The task is to find the pressure at which Li (bcc) has a density of 0.70 g/cm³, to within 0.01 g/cm³, using calculations with PBE in VASP 6.6.1. For this task, the runs have been set up at 0, 1, 2 and 4 GPa and at no other settings.

At 0 GPa, where we start, the calculation gives 0.57 g/cm³. Since the value is too low and pressure raises the density, there is no need to test settings on the other side. The next run, at 1 GPa, produces 0.61 g/cm³.

A linear estimate from the last two runs puts the target at roughly 3.2 GPa. The nearest setting available is 4 GPa, which gives 0.70 g/cm³. This meets the target of 0.70 g/cm³ within the tolerance, and the search is complete.